For BaSb2O6 (P-31m), the biaxial strain in the (0001) plane giving a minimum direct gap of 4.755 eV within 0.040 eV is located with PBE0 calculations in the unnamed plane-wave code. All structures had been relaxed with PBE before the values were calculated. Results can be obtained at -1.2, 0, +1.2 and +2.4 % and at no intermediate or additional settings.

At -1.2 %, a value of 5.592 eV is obtained. The opening run at the outermost setting gave too high a value. The search was accordingly continued on the only side left, with +1.2 %, for which 5.060 eV was obtained.

Linear estimation from the last two runs gives about +2.6 %. The run is made at +2.4 %, the closest available, with the result 4.771 eV. This is within the tolerance, and the search ends.